Searching crystals of space group Cm for a given effective electron mass

Question: which of 12 crystals of space group Cm has an effective electron mass of 0.248 mₑ, within 0.010 mₑ? We calculate the effective electron mass with PBEsol in GPAW, one candidate at a time. The geometries come from an earlier relaxation with PBE, not from the method used for the values.

Known minimum direct gaps of the candidates, from earlier calculations:

| candidate | minimum direct gap (eV) |
|---|---|
| K2Na3Ag3Se4 | 0.903 |
| ZnPb2Se2S | 1.333 |
| YGaN2 | 1.892 |
| AlIn2As2P | 0.398 |
| Ga4B3P7 | 0.721 |
| Y2SiGeO7 | 4.319 |
| HfTiSi8C10 | 0.942 |
| Al3Ga2Sb2As3 | 0.412 |
| Al2Ga3InP6 | 1.224 |
| YGa2InO6 | 1.859 |
| AlGa2InS6 | 1.135 |
| Ga4AsP3 | 1.132 |

Earlier results for crystals of space group Cm show that those with a larger minimum direct gap mostly have a larger effective electron mass. That guides the choice here.

1. The first crystal calculated is Al3Ga2Sb2As3. Result: 0.047 mₑ.
2. The result is below the target, so we move to a larger minimum direct gap. YGaN2 has 1.892 eV and gives 0.277 mₑ.
3. A linear estimate puts the required minimum direct gap at about 1.705 eV. Among the remaining crystals YGa2InO6, at 1.859 eV, is nearest. Its result is 0.254 mₑ.

That settles it. This crystal is the one looked for.